### Determination of the biaxial strain in the (010) plane at which SnSiO4 (Cmmm) attains a target volume per atom

It was to be determined at which biaxial strain in the (010) plane the volume per atom of SnSiO4 (Cmmm) comes to 9.995 Å³ within 0.040 Å³. Calculations were performed with LAMMPS at the rigid-ion Morse level. Runs are available at -1.2, 0, +1.2 and +2.4 % only.

At -1.2 %, a value of 9.884 Å³ was obtained in the first run. So far the result is too low. It is known that stretching a crystal usually gives it more volume. Accordingly, 0 % is chosen as the next setting, and 10.081 Å³ is obtained. The search is ended without a suitable setting. For the neighbouring settings -1.2 % and 0 %, results on either side of 9.995 Å³ were obtained, and neither lies within the tolerance. The nearest result, 10.081 Å³, was given by 0 %. Linear interpolation between the two places the target at about -0.5 %.